We are given 9 crystals that contain thallium. We look for one whose band gap equals 1.6 eV to within 0.1 eV. Each candidate is calculated separately with r2SCAN in the unnamed plane-wave code.

The table below gives the known mean atomic mass of every candidate.

| candidate | structure | mean atomic mass (u) |
|---|---|---|
| CsTlF4 | Pbcm | 69 |
| MnTlBr3 | cubic perovskite | 100 |
| NaScTl2F6 | Fm-3m | 59 |
| Tl2Br3 | P-3m1 | 130 |
| TlBr3 | Cu3Au type | 111 |
| Tl4HgI6 | P4/mnc | 162 |
| ZnTlBr3 | cubic perovskite | 102 |
| ZnTlCl3 | cubic perovskite | 75 |
| Tl2Br | cubic Laves | 163 |

We can use a trend found in earlier results for crystals that contain thallium. In these crystals, the band gap is mostly smaller where the mean atomic mass is higher. That guides our choice.

The search begins with CsTlF4, which gives 3.4 eV.

We are above the target. We therefore move to a higher mean atomic mass. The candidate TlBr3 has 111 u and gives 0.0 eV.

A straight line through the last two results puts the target at a mean atomic mass of about 91 u. Of the remaining crystals, MnTlBr3 comes nearest, with 100 u. It gives 1.6 eV.

The result for MnTlBr3, 1.6 eV, meets the target of 1.6 eV. The search took three runs.